# Searching crystals of space group P-3m1 that contain sulfur for a chosen minimum direct gap

To find which of 11 crystals of space group P-3m1 that contain sulfur reached a minimum direct gap of 1.47 eV, within 0.04 eV, candidates were calculated singly with rev-vdW-DF2 in Quantum ESPRESSO 7.5. The mean atomic mass was already known for every candidate, as the table below lists.

| candidate | mean atomic mass (u) |
|---|---|
| Al2SeS | 41.2 |
| Sn5Se6S4 | 79.7 |
| WSeS | 98.3 |
| WMoS4 | 68.0 |
| ZrSn2S6 | 57.9 |
| ZrSnS4 | 56.4 |
| ZnHgS2 | 82.5 |
| In2GeBi2S7 | 78.7 |
| SnSeS | 76.6 |
| PtSn2Se2S4 | 79.9 |
| PtSnS4 | 73.7 |

The choice of candidates drew on a pattern seen earlier in crystals of space group P-3m1 that contain sulfur: where the mean atomic mass was higher, the minimum direct gap was mostly smaller.

The search began with SnSeS, which gave 0.98 eV.

With the result too low, the next pick was ZrSn2S6, whose mean atomic mass was lower at 57.9 u. It gave 1.42 eV.

According to a linear estimate, the target corresponded to a mean atomic mass of about 55.8 u. The best match left was ZrSnS4, at 56.4 u, giving 1.48 eV.

The match was close enough to 1.47 eV, and the search among the crystals ended with this one.